# Searching titanium-doped crystals for a given substitution energy

Here the goal is a substitution energy of -0.62 eV, to within 0.07 eV, among 9 titanium-doped crystals. I did the calculations one by one with PBE in GPAW 26.7.0. The table below lists the change in volume per atom of every candidate, as known from earlier calculations.

\begin{tabular}{lrrr}
\hline
candidate & crystal structure & defect & change in volume (\%) \\
\hline
Al2B3P5 & R3m & Ti-doped, cell of 30 atoms & -1.6 \\
ZrHfSi2S2 & P4mm & Ti-doped, cell of 24 atoms & -1.3 \\
Ta & bcc & Ti-doped, cell of 32 atoms & -0.2 \\
BiFeO3 & R3c & Ti-doped, cell of 30 atoms & 0.8 \\
NbC & I4/mmm & Ti-doped, +0.75\% biaxial strain in the (001) plane, cell of 32 atoms & -0.3 \\
TaNb2C3 & P-3m1 & Ti-doped, cell of 24 atoms & -0.7 \\
HfW2 & cubic Laves & Ti-doped, cell of 24 atoms & -0.7 \\
Y2O3 & Ia-3 & Ti-doped, cell of 40 atoms & -1.7 \\
NbFeSb & half-Heusler & Ti-doped, cell of 24 atoms & -0.2 \\
\hline
\end{tabular}

In earlier results for titanium-doped crystals, the ones with a larger change in volume per atom mostly had a lower substitution energy, which is what I used here.

For Ti-doped BiFeO3, my first candidate, the substitution energy is -4.62 eV.

To bring the value up, Ti-doped HfW2 is chosen for its smaller change in volume per atom (-0.7 %). Result: 0.64 eV.

Fitting a straight line to the last two results, the target should be at a change in volume per atom of roughly -0.3 %. The closest remaining candidate is Ti-doped NbC (-0.3 %), which gives -0.57 eV.

This is the one, and the search ends here.